I searched 11 crystals that contain lanthanum for a maximum zone-centre phonon frequency without LO shift of 887 cm⁻¹, allowing 30 cm⁻¹ either way, calculating one candidate at a time with PET-OMAD-S in UPET.

For reference, this table shows the volume per atom of each candidate from earlier calculations.

\begin{tabular}{lr}
\hline
candidate & volume per atom (Å³) \\
\hline
RbLaS2 (R-3m) & 29.73 \\
LaHg3 (Cu3Au type) & 25.55 \\
LaAlSi (I4\_1md) & 22.25 \\
LiLa (CsCl type) & 27.86 \\
LaGe (Pnma) & 26.07 \\
LaScO3 (P-6m2) & 18.63 \\
LaZnPO (P4/nmm) & 17.49 \\
La2WO6 (Ccce) & 15.55 \\
LaAgW2O8 (C2/m) & 14.00 \\
LaPd5 (P6/mmm) & 18.18 \\
La2Sc2Ga2InN7 (Imm2) & 12.88 \\
\hline
\end{tabular}

Earlier results show that, among crystals that contain lanthanum, a larger volume per atom mostly goes with a lower maximum zone-centre phonon frequency without LO shift. This guided which candidate I tried next.

First I calculated LaScO3 and got 648 cm⁻¹. The result was below the target, so the next run was LaAgW2O8, with its smaller volume per atom of 14.00 Å³. It gave 908 cm⁻¹. That matches the target of 887 cm⁻¹ within the tolerance, which makes this crystal the one sought. The search took two runs.